Locating a target minimum direct gap among crystals that contain selenium

A crystal with a minimum direct gap of 2.211 eV, within 0.060 eV, was searched for among 9 crystals that contain selenium. To this end, the minimum direct gap was computed with SIESTA 5.4.2, using PBEsol+D3, for one candidate at a time. Values of the formation energy are available from earlier calculations for all candidates and are collected in the following table.

```
candidate,formation energy (eV/atom)
Cd2TeSe (Pmn2_1),-0.3816
In4Se3S (P3m1),-0.5456
In4Se3S (R3m),-0.5493
Zn3Te2Se (P3m1),-0.2994
Na3LuCdSe4 (P-43m),-0.9357
Mg4TeSe3 (P-43m),-1.1135
LiInSe2 (R-3m),-0.9250
Zn2SeS (P3m1),-0.6645
ZnCd5SeS5 (P31m),-0.6950
```

Among crystals that contain selenium, a higher formation energy has been found in earlier results to go mostly with a smaller minimum direct gap, and the selection was guided accordingly.

The calculation for Zn2SeS, chosen as the first candidate, yielded 1.723 eV. A crystal with a lower formation energy was required, since the result was too low. For LiInSe2, with -0.9250 eV/atom, the calculation yielded 1.010 eV. The value for LiInSe2 runs against the assumed trend and lies further from the target, which shows that more than the formation energy is involved. Further candidates were considered. A crystal with a lower formation energy was required, since the result was too low. For Mg4TeSe3, with -1.1135 eV/atom, the calculation yielded 2.208 eV. This crystal is therefore the one that was sought, and the search was ended.